### Tuning the band gap of FeRuS4 (P2/m) by biaxial strain in the (010) plane

To pin down the biaxial strain in the (010) plane at which FeRuS4 (P2/m) had a band gap of 0.641 eV, within 0.005 eV, a series of G0W0@PBEsol runs was made in VASP. The atomic positions and cells came from an earlier relaxation with PBEsol. Only a fixed set of settings was available for the simulations: 0, +0.5, +1 and +1.5 %.

At +1 %, the starting point, the result was 0.579 eV. Too low, and with only one point the direction was unknown. A second run at +1.5 % gave 0.548 eV.

A straight line through the last two runs reached the target at about 0.00 %. The nearest available setting was 0 %, which gave 0.642 eV. This settled it: 0 % gave 0.642 eV, meeting the target of 0.641 eV after three runs.